### Matching a set minimum optical phonon frequency within crystals of space group R3m

Which of 8 crystals of space group R3m has a minimum optical phonon frequency of 25.6 cm⁻¹, within 4.0 cm⁻¹? The minimum optical phonon frequency is calculated for one candidate at a time with PBEsol in Quantum ESPRESSO. From earlier calculations, the volume per atom values are as follows.

| candidate | volume per atom (Å³) |
|---|---|
| Li2Ag2BrCl3 | 19.3 |
| HfSiC2 | 13.0 |
| HfSnO3 | 14.2 |
| Al3In2As3P2 | 23.8 |
| GaBSbAs | 20.2 |
| CdHgTeSe | 31.5 |
| RbClO3 | 17.5 |
| InBPN | 13.7 |

The choice follows a trend seen in earlier results for crystals of space group R3m: where the volume per atom is larger, the minimum optical phonon frequency is mostly lower.

For Al3In2As3P2, the first candidate, the minimum optical phonon frequency comes out as 39.2 cm⁻¹.

This is too high, so the next candidate has a larger volume per atom: CdHgTeSe, with 31.5 Å³. It gives 23.0 cm⁻¹.

The target value 25.6 cm⁻¹ is met by this crystal, and the search stops.